### Search among crystals of the CsCl type for a target density

Which of 11 crystals of the CsCl type has a density of 2.82 g/cm³, within 0.40 g/cm³? Candidates are calculated one by one, using PBE in VASP. Known values of mean atomic mass for the candidates are as follows.

\begin{tabular}{lr}
\hline
candidate & mean atomic mass (u) \\
\hline
ZrRu & 96 \\
CO & 14 \\
BeI & 68 \\
YbB & 92 \\
RhO & 59 \\
HfPd & 142 \\
NaCr & 37 \\
YAu & 143 \\
BeRe & 98 \\
GaN & 42 \\
GaIr & 131 \\
\hline
\end{tabular}

Earlier results for crystals of the CsCl type show that those with a higher mean atomic mass mostly have a higher density. This guides the choice of candidates.

Starting with HfPd, the density comes out at 12.88 g/cm³. Being too high, this points towards a lower mean atomic mass. The candidate NaCr, with a mean atomic mass of 37 u, gives 2.49 g/cm³. The search is complete after two runs: NaCr, with a value of 2.49 g/cm³.